### Picking a crystal from single layers that contain selenium to match a set in-plane Young's modulus

The task is to pick from 9 single layers that contain selenium one whose in-plane Young's modulus is 81.02 N/m, to within 0.60 N/m. I run rVV10 calculations in the unnamed code for one candidate after another.

For each candidate I already know the mean nearest-neighbour distance from earlier calculations:

```json
[
  {"candidate": "SnAs2Te2Se2", "mean nearest-neighbour distance (Å)": 2.8435},
  {"candidate": "GeBi2Te3Se", "mean nearest-neighbour distance (Å)": 3.0145},
  {"candidate": "GeSb2Te2Se2", "mean nearest-neighbour distance (Å)": 2.9079},
  {"candidate": "GeSb2Te3Se", "mean nearest-neighbour distance (Å)": 2.9640},
  {"candidate": "Sc2SnTe2Se2", "mean nearest-neighbour distance (Å)": 2.8359},
  {"candidate": "SnSb2Te2Se2", "mean nearest-neighbour distance (Å)": 2.9746},
  {"candidate": "GeBi2Te2Se2", "mean nearest-neighbour distance (Å)": 2.9574},
  {"candidate": "SnBi2Te2Se2", "mean nearest-neighbour distance (Å)": 3.0229},
  {"candidate": "Sc2GeTe2Se2", "mean nearest-neighbour distance (Å)": 2.7638}
]
```

I choose using a trend from earlier results for single layers that contain selenium: where the mean nearest-neighbour distance is larger, the in-plane Young's modulus is mostly lower. I begin with Sc2SnTe2Se2 and get an in-plane Young's modulus of 89.71 N/m. The result is above the target. Next I try GeBi2Te2Se2, whose mean nearest-neighbour distance is larger (2.9574 Å), and obtain 68.67 N/m. Linear estimate: a mean nearest-neighbour distance of about 2.8861 Å. Among the remaining crystals GeSb2Te2Se2 is closest, with 2.9079 Å, and I find 75.97 N/m. I draw a straight line through the last two results. It meets the target at a mean nearest-neighbour distance near 2.8737 Å, so I take SnAs2Te2Se2, with 2.8435 Å, and get 83.58 N/m. I made four runs in total. Taken together with the guiding rule, they narrow the mean nearest-neighbour distance of the wanted crystal to the range between 2.8435 Å and 2.9079 Å. Among the candidates still untried, none has a mean nearest-neighbour distance there, so I end the search without a result. The closest value was 83.58 N/m, for SnAs2Te2Se2.